The target is a minimum direct gap of 2.164 eV for AlGa2N3 (P3m1), with a tolerance of 0.004 eV. The biaxial strain in the (0001) plane is varied, and each setting is calculated with PBE in VASP. Only the values 0, +0.5, +1 and +1.5 % can be sampled in the calculations.

We start at 0 %. The result is 2.186 eV.

Run one used the outermost setting, and the value came out too high. The remaining settings are all on one side. The search moved to +1 %. This run gave 2.134 eV.

The last two runs, joined by a straight line, point to about +0.42 %. At +0.5 %, the nearest available setting, the result is 2.162 eV.

This value is close enough to the target. The search is complete after three runs.

Below is the full list of runs, in the order in which they were made.

| strain (%) | minimum direct gap (eV) |
|---|---|
| 0 | 2.186 |
| 1 | 2.134 |
| 0.5 | 2.162 |